# Selecting from crystals with the cubic perovskite structure by lattice parameter a

This search covers 8 crystals with the cubic perovskite structure. We seek a lattice parameter a of 4.32 Å within 0.05 Å. Each candidate is calculated in turn with LDA in VASP 6.6.1.

Below, each candidate appears with its known mean atomic mass.

| candidate | mean atomic mass (u) |
|---|---|
| KSnO3 | 41 |
| KTaO3 | 54 |
| CsPbBr3 | 116 |
| BaTlO3 | 78 |
| NaTeO3 | 40 |
| KAuF3 | 59 |
| CsCdCl3 | 70 |
| LaBeO3 | 39 |

The choice follows a trend from earlier results for crystals with the cubic perovskite structure: where the mean atomic mass is higher, the lattice parameter a is mostly larger. First, KTaO3: the lattice parameter a is 3.96 Å. Since the value is too low, we try CsCdCl3. Its mean atomic mass of 70 u is higher. The result is 5.12 Å. A linear estimate from the last two results points to a mean atomic mass near 59 u. The closest remaining candidate is KAuF3 (59 u). Its result is 4.33 Å. It meets the target within the tolerance. The search ends after three runs.